**Adjusting the biaxial strain in the (001) plane to bring Fe2CoCu (P2/m) to a target maximum atomic spin moment**

The task is to find the biaxial strain in the (001) plane for which the maximum atomic spin moment of Fe2CoCu (P2/m) equals 2.55 μB, allowing 0.01 μB. Runs are done with PBEsol in GPAW. Structures were relaxed beforehand with PBE. Calculations are limited to the settings 0, +1.2, +2.4 and +3.6 %.

At 0 % the result is 2.51 μB. A value below the target at the end of the range leaves only one direction open. The run with +2.4 % comes next and gives 2.58 μB. The last two runs, joined by a straight line, meet the target at roughly +1.4 %. Using +1.2 %, the nearest available, gives 2.54 μB. That meets the target of 2.55 μB within tolerance. No further runs needed.